Adjusting the pressure to reach a set mean nearest-neighbour distance in MgZnO2 (R3m)

At which pressure does the mean nearest-neighbour distance of MgZnO2 (R3m) come to 1.9463 Å, within 0.0020 Å? This was determined from rigid-ion Morse calculations performed in LAMMPS 22 Jul 2025. Runs are available at 0, 2, 4, 6 and 8 GPa and at no other settings.

At 0 GPa, the initial run gave a value of 1.9699 Å. The value obtained so far was too high. Since pressure usually brings the atoms closer together, the next run used 4 GPa, which gave 1.9527 Å. The last two results, joined by a straight line, point to about 5.5 GPa. A calculation at the nearest available setting, 6 GPa, gave 1.9451 Å. The result is within the tolerance, and no further runs were needed. In total the search took three runs.